For GaIn3As4 (Amm2), the question is which pressure yields a change in volume per atom of -4.7 %, within 0.6 %. The answer is sought through PBE calculations performed with VASP 6.6.1. The runs were restricted to 2, 4, 6 and 8 GPa, and no other settings can be evaluated.

The first run, at 6 GPa, gives -9.0 %.

The first value lies below the target. To determine which way to proceed, a second calculation is made at 8 GPa, giving -11.3 %.

A straight line through the last two runs reaches the target at about 2.3 GPa. The nearest available setting, 2 GPa, gives -3.6 %.

As 2 GPa and 6 GPa bracket the target, the search continues at 4 GPa, which lies between them. The value there is -6.5 %.

No available setting meets the tolerance. The target of -4.7 % lies between the results for 2 GPa and 4 GPa, which are neighbouring settings, yet neither result is close enough. The nearest is 2 GPa, with -3.6 %. Linear interpolation between the two results reaches the target at about 2.8 GPa.